# Searching crystals of space group P4/mmm for a wanted volume per atom

Here we have 11 crystals of space group P4/mmm, and we look for one with a volume per atom of 22.4 Å³, within 0.6 Å³. The volume per atom is calculated for one candidate at a time with r2SCAN in GPAW.

Here is the mean atomic mass of each candidate, which is already known:

```
candidate  mean atomic mass (u)
TlCu4Se3                   86.9
TiVC2                      30.7
TeSe3                      91.1
PtPbTeSe                  152.2
CdPbSeS                   107.7
LiMg                       15.6
TiAl6W                     49.2
NaO                        19.5
MoSiN2                     38.0
Tl2IBr                    153.9
NbCo2Ni                    67.4
```

Here is a helpful pattern from earlier results: among crystals of space group P4/mmm, the mean atomic mass and the volume per atom mostly rise together. So we let the mean atomic mass guide our choice.

We begin with NbCo2Ni, and the result is 11.9 Å³. That is too low, so next we try a crystal with a higher mean atomic mass: Tl2IBr, whose mean atomic mass is 153.9 u. It gives 40.8 Å³. The linear estimate from the last two results is a mean atomic mass of about 98.8 u. Among those left, TeSe3 is nearest at 91.1 u, and its result is 24.7 Å³. A straight line through the last two results puts the target at a mean atomic mass of about 82.1 u. Of the crystals left, TlCu4Se3 comes nearest, with 86.9 u, and it gives 19.5 Å³. Here the search comes to an end without a hit. To see why, look at the range: based on what we have computed and the rule behind the search, the mean atomic mass should sit between 86.9 u and 91.1 u. Every candidate still left lies outside it. Of the crystals we did compute, TeSe3 came closest, with 24.7 Å³.